Among 16 crystals of three elements, we seek one whose density equals 5.4 g/cm³ within 0.2 g/cm³. The density is computed with PBE in VASP, for a single candidate per run. We already know the mean atomic mass of all candidates, as listed here.

| candidate | structure | mean atomic mass (u) |
|---|---|---|
| Fe2GeP | P-6m2 | 53.8 |
| SiPbO3 | cubic perovskite | 56.7 |
| PdPt2Se3 | Cmc2_1 | 122.2 |
| TiTaAl2 | P3m1 | 70.7 |
| Zn2SeS | P6_3mc | 60.4 |
| TaNbS5 | Imma | 62.0 |
| Hf3SnO8 | P4/mmm | 65.2 |
| AlCo2Sb | Pmn2_1 | 66.7 |
| Al3Ru2W3 | Pmm2 | 104.3 |
| CoRuSi4 | R-3m | 45.4 |
| FeCo2Pd2 | I4/mmm | 77.3 |
| Ti2AlCo | P4/mmm | 45.4 |
| ZnPbS2 | P4/mmm | 84.2 |
| HfVO4 | P-42_1m | 48.9 |
| CrPdO2 | R-3m | 47.6 |
| ScVC2 | R-3m | 30.0 |

The choice is guided by earlier results for crystals of three elements. In those, crystals with a higher mean atomic mass mostly show a higher density.

1. For FeCo2Pd2, the first candidate, the density is 9.9 g/cm³.
2. That is too high, so a crystal with a lower mean atomic mass is next: ScVC2, with a mean atomic mass of 30.0 u. It gives 4.7 g/cm³.
3. The result is below the target. We therefore choose a candidate with a higher mean atomic mass, namely CoRuSi4 (45.4 u), and obtain 5.4 g/cm³.

That meets the target of 5.4 g/cm³, so the search stops with this crystal.